The target is a minimum optical phonon frequency of 50.23 cm⁻¹ for BiIO (P4/nmm), to within 0.90 cm⁻¹. The setting varied is biaxial strain in the (001) plane, and each run uses PBE+D3(BJ) in VASP 6.6.1. Runs exist for -0.8, 0, +0.8 and +1.6 % only.

At 0 %, the starting point, the result is 51.78 cm⁻¹. Too high, and with only one point the trend is unknown. A run at +1.6 % gives 42.00 cm⁻¹. The target now lies between the results at 0 % and +1.6 %, so the next run is at +0.8 %, between them. It gives 47.44 cm⁻¹. No setting meets the target. Neighbouring settings 0 % and +0.8 % give results on either side of 50.23 cm⁻¹, both outside the tolerance. Of the two, 0 % comes closest with 51.78 cm⁻¹, and a linear interpolation places the target at about +0.29 %.